Question: at which thickness of a film with (11-20) faces does the surface energy of HfMoN2 (P-6m2) reach 2.376 J/m², within 0.008 J/m²? We answer this with r2SCAN calculations in VASP. Runs are only possible at 4.4, 5.9, 7.3 and 8.8 Å.

We start at 4.4 Å. The result is 2.511 J/m². The opening run used one end of the settings. Its value is above what we want. Only the settings on one side can help now. With 5.9 Å, the result is 2.395 J/m². Right direction, too short a step. A run at 8.8 Å gives 2.337 J/m². The runs at 5.9 Å and 8.8 Å lie on either side of the target. A run at 7.3 Å, between them, gives 2.375 J/m². That is close enough to 2.376 J/m². We stop after four runs.